Which of 14 crystals that contain gallium has a band gap of 3.1 eV, within 0.2 eV? To find out, the band gap is calculated with G0W0@PBEsol in VASP for one candidate at a time. Relaxation of the crystal structures had been carried out with PBEsol before the present calculations. The table below lists the mean atomic mass of each candidate, which is already known.

```
candidate	mean atomic mass (u)
GaBSO2 (Ima2)	28.9
Al2Ga2SbAs3 (Fmm2)	67.5
Ga3InP4 (P-4m2)	56.0
AlGa2As3 (P3m1)	65.2
AlGaSbAs (R3m)	73.3
Al2GaN3 (P6_3mc)	27.6
Ga3AlN4 (Pm-3m)	36.5
Sc2AlGaN4 (P3m1)	30.3
Sc2AlGaO6 (P-6m2)	28.3
Al2GaInO6 (R3)	33.5
Sc2AlGaO6 (R3)	28.3
ScGaN2 (P-4m2)	35.7
Li5GaTeN2 (P4/mmm)	28.9
Ga2AsP (R3m)	61.3
```

Among crystals that contain gallium, a higher mean atomic mass has mostly gone together with a smaller band gap in earlier results, and the search makes use of this.

Calculated first, AlGa2As3 has a band gap of 1.4 eV.

Being too low, the value points to a lower mean atomic mass. Accordingly, Ga3InP4 (56.0 u) is calculated next, giving 2.0 eV.

The linear estimate from the last two results is a mean atomic mass of about 39.1 u. Closest to this among those left is Ga3AlN4 at 36.5 u, giving 2.0 eV.

With the last value too low, Al2GaN3 is taken next, as its mean atomic mass (27.6 u) is lower. The calculation yields 4.7 eV.

A linear estimate from the two latest results places the target near a mean atomic mass of 32.9 u. Among the remaining candidates, Al2GaInO6 (33.5 u) is closest, and its result is 5.2 eV.

With Al2GaInO6, the result departs from the target rather than approaching it. This shows that the mean atomic mass is not all that matters, and the search continues. With the last value too high, ScGaN2 is taken next, as its mean atomic mass (35.7 u) is higher. The calculation yields 3.0 eV.

With this result inside the tolerance, the search among the crystals stops here.